The question addressed here is at which biaxial strain in the (001) plane the electronic permittivity of AuI (P4_2/ncm) comes to 7.266, allowing a deviation of 0.040. Calculations with PBE+D3(BJ), run in VASP, are used to answer it. The settings available for runs are 0, +1.5, +3 and +4.5 %, and each run uses exactly one of them.

The initial run is made at +3 % and gives 6.967.

This is too low, and a single run does not show which way to move, so a second run is made at 0 %, which gives 7.612.

Drawing a straight line through the two most recent results puts the target at about +1.6 %. The closest setting that can be used is +1.5 %, which gives 7.264.

This meets the target of 7.266 within the tolerance, and the search stopped after three runs in total.